## Finding the biaxial strain in the (001) plane that gives GeSn3O8 (Pmmm) a target mean nearest-neighbour distance

Using PBEsol in VASP 6.6.1, I searched for the biaxial strain in the (001) plane that gives GeSn3O8 (Pmmm) a mean nearest-neighbour distance of 1.9907 Å, within 0.0010 Å. Runs were possible only at -1.5, -1, -0.5 and 0 %, so the answer is limited to these settings.

I start at 0 %, which gives 1.9970 Å. The value so far is too high. Since stretching a crystal usually moves its atoms apart, I moved to -1 %, which gave 1.9832 Å. A straight line through the last two runs reaches the target at about -0.46 %. The nearest available setting is -0.5 %, which gives 1.9901 Å. That is close enough to the target of 1.9907 Å, and the search ends here.